This section follows a search for the pressure at which the lattice parameter a of Li2TaNbO6 (R-3) equals 5.1304 Å within 0.0050 Å, using PBEsol in VASP 6.6.1. It is worth keeping in mind that the runs are limited to a fixed set of settings, namely 0, 2, 4, 6 and 8 GPa.

Our first run is at 0 GPa. It gives 5.1662 Å. As pressure usually shortens the lattice parameters, and the present value is too high, the search moves towards 2 GPa. With this setting we obtain 5.1403 Å. The last step went the right way but not far enough, so the next run is at 4 GPa, further on. It gives 5.1158 Å. The settings 2 GPa and 4 GPa are neighbours in the available range, and the target of 5.1304 Å lies between their results, yet neither result falls within the tolerance. The closer of the two is 2 GPa, with 5.1403 Å. A straight line between the two results reaches the target at about 2.8 GPa.